# The maximum zone-centre phonon frequency without LO shift of crystals that contain strontium and the search for a target value

The aim is to find which of 9 crystals that contain strontium has a maximum zone-centre phonon frequency without LO shift of 142.2 cm⁻¹, within 20.0 cm⁻¹. The maximum zone-centre phonon frequency without LO shift is calculated for one candidate at a time, with PET-OMat-S in UPET. The bulk modulus of each candidate is known from earlier calculations. The following table lists these values.

| candidate | structure | bulk modulus (GPa) |
|---|---|---|
| Sr2HfCrO6 | P4/mmm | 157 |
| Sr2FePtO6 | P4/mmm | 136 |
| CsSrI3 | cubic perovskite | 13 |
| Sr2TaVO6 | P4/mmm | 153 |
| SrVP2 | I4/mmm | 73 |
| SrTiZnNi2 | Amm2 | 52 |
| SrCuH3 | cubic perovskite | 66 |
| SrHfZn6Ge3 | P-6 | 70 |
| SrCo2 | cubic Laves | 68 |

The choice of candidates rests on earlier results for crystals that contain strontium. In these, the maximum zone-centre phonon frequency without LO shift is mostly higher where the bulk modulus is higher.

1. The first calculation is for Sr2TaVO6. It yields a maximum zone-centre phonon frequency without LO shift of 791.5 cm⁻¹.
2. The result is above the target. The next candidate, SrTiZnNi2, has a lower bulk modulus of 52 GPa and gives 274.5 cm⁻¹.
3. A straight line through the last two points indicates a bulk modulus of about 26 GPa, and CsSrI3, whose bulk modulus of 13 GPa is the nearest among the rest, returns 128.8 cm⁻¹.

The target was 142.2 cm⁻¹, and this result lies within the tolerance. This crystal is therefore the one that was sought.